## A target effective electron mass among crystals that contain sulfur

Which of 12 crystals that contain sulfur has an effective electron mass of 0.198 mₑ, within 0.020 mₑ? The effective electron mass is calculated with HSE06 in VASP for one candidate at a time.

The minimum direct gap of each candidate is known from earlier calculations and is listed below.

\begin{tabular}{lr}
\hline
candidate & minimum direct gap (eV) \\
\hline
GeS2 (P4\_12\_12) & 3.5 \\
ScInAg2S4 (P222\_1) & 2.5 \\
MgGeS3 (R-3) & 2.1 \\
AgSbSeS (R3m) & 1.3 \\
KMg2GaS4 (I-42m) & 3.8 \\
Ba4BiPS (I4mm) & 1.1 \\
TiCu2HgS4 (I-42m) & 1.5 \\
MgHgS2 (I-42d) & 2.3 \\
Mg2GaAgS4 (I-42m) & 3.4 \\
CdPb2SeS2 (P-3m1) & 1.3 \\
CuCSN (P6\_3mc) & 3.6 \\
Na2CdSnSe3S (Cm) & 2.0 \\
\hline
\end{tabular}

Earlier results for crystals that contain sulfur show that those with a larger minimum direct gap mostly have a larger effective electron mass, which guides the choice among these candidates. Calculated first, Na2CdSnSe3S gives 0.226 mₑ. That is too high, so a crystal with a smaller minimum direct gap comes next: AgSbSeS, whose minimum direct gap is 1.3 eV. It gives 0.208 mₑ. The crystal thus meets the target within the tolerance, and the search ended.